## Screening crystals that contain tin by density

Using GFN1-xTB in tblite, we calculate the density of candidates from a set of 10 crystals that contain tin, one at a time, until one lies within 0.100 g/cm³ of 4.773 g/cm³. The table below lists the mean atomic mass of each candidate, which is already known.

| candidate | mean atomic mass (u) |
|---|---|
| Si6SnC (R3m) | 37.4 |
| Si7Ge2SnC2 (Cm) | 40.4 |
| Ge3Sn4Pb (Pm) | 112.5 |
| GeSn9 (R3m) | 114.1 |
| Si5GeSnC3 (Cm) | 36.8 |
| Si6SnC (P-42m) | 37.4 |
| Si6GeSn (R3m) | 45.0 |
| Si4Sn (I-4m2) | 46.2 |
| Si6Ge9Sn (P3m1) | 58.8 |
| Ge3SnC4 (C2/m) | 48.1 |

For crystals that contain tin, earlier results suggest that the mean atomic mass and the density rise together: a higher mean atomic mass mostly means a higher density. The choice of candidate follows this rule.

The search begins with Si6SnC (P-42m). Its density is 3.150 g/cm³.

We are below the target. The next crystal, Si6Ge9Sn, has a higher mean atomic mass (58.8 u) and gives 4.111 g/cm³.

Since the result is too low, the next candidate should have a higher mean atomic mass. We take Ge3Sn4Pb (112.5 u) and get 6.143 g/cm³.

After three runs, the search ends without a match. Going by the results so far and the rule we used to choose candidates, the crystal we want should have a mean atomic mass between 58.8 u and 112.5 u, but none of the untried candidates falls in that range. The closest result was the one for Si6Ge9Sn, at 4.111 g/cm³.